### Searching crystals that contain nickel for a chosen formation energy

Among 12 crystals that contain nickel, we look for a formation energy of −0.264 eV/atom, within 0.050 eV/atom. Calculations with PBE in the unnamed plane-wave code handle one candidate at a time.

We already know the mean atomic mass of all candidates. Here it is:

\begin{tabular}{lrr}
\hline
candidate & structure & mean atomic mass (u) \\
\hline
Ni6Sn2P & P-62m & 69.0 \\
Co3NiO6 & R3 & 33.1 \\
Mn2NiPd & P4/mmm & 68.7 \\
Hf3Ni4 & R-3 & 110.0 \\
NiAu7 & Fm-3m & 179.7 \\
Ni2WSb & Heusler & 105.7 \\
Zr3Co2Ni2Si5 & Pmm2 & 54.1 \\
Ti4Co3Ni & Im-3m & 53.4 \\
NiAgRu & Fmm2 & 89.2 \\
Fe3NiPt & P2/c & 84.3 \\
Fe2Ni & I4/mmm & 56.8 \\
Sr2NiTeO6 & P4/mbm & 45.8 \\
\hline
\end{tabular}

The choice of candidates draws on a trend seen in crystals that contain nickel. There, a higher mean atomic mass mostly goes with a higher formation energy.

Starting with NiAgRu, we get 0.436 eV/atom. This is above the target. A candidate with a lower mean atomic mass should help, and Sr2NiTeO6 has one, at 45.8 u. Its result is −1.739 eV/atom. A straight line through the last two results puts the target at a mean atomic mass of about 75.2 u. Of the candidates left, Ni6Sn2P comes nearest, at 69.0 u. It gives −0.280 eV/atom. The result falls within the tolerance. This is the crystal the search set out to find.